Which of 9 crystals of three elements has an effective electron mass of 0.435 mₑ, within 0.020 mₑ? The effective electron mass is calculated for one candidate at a time with AM05 in Quantum ESPRESSO. Before these calculations, the structures were relaxed with PBE.

Previous calculations supply the minimum direct gap for all candidates. They are listed below.

| candidate | structure | minimum direct gap (eV) |
|---|---|---|
| LuYO3 | P3m1 | 4.21 |
| ScBi3O6 | P-3m1 | 1.39 |
| Ga4As3P | Cm | 0.40 |
| Al4Sb3As | P-43m | 0.84 |
| MgZnF4 | Cmmm | 4.79 |
| PbSO4 | Pmn2_1 | 4.08 |
| HfGeO4 | P-4m2 | 0.96 |
| Lu2InN3 | Immm | 1.50 |
| Sc2InN3 | Immm | 1.59 |

For crystals of three elements, previous results link the two properties. A larger minimum direct gap usually comes with a larger effective electron mass. This guides the choice. Starting with ScBi3O6, we obtain 0.563 mₑ. The value lies above the target. A smaller minimum direct gap is called for, and Ga4As3P, at 0.40 eV, gives 0.027 mₑ. A straight line through the last two results puts the target at a minimum direct gap of about 1.15 eV. Among the remaining candidates, HfGeO4 comes nearest with 0.96 eV, and it gives 0.235 mₑ. After three runs, the search has not found the wanted crystal. The results and the guiding rule place its minimum direct gap between 0.96 eV and 1.39 eV, with 0.435 mₑ as the aim. No untried candidate falls in this interval. The nearest value came from ScBi3O6, with 0.563 mₑ.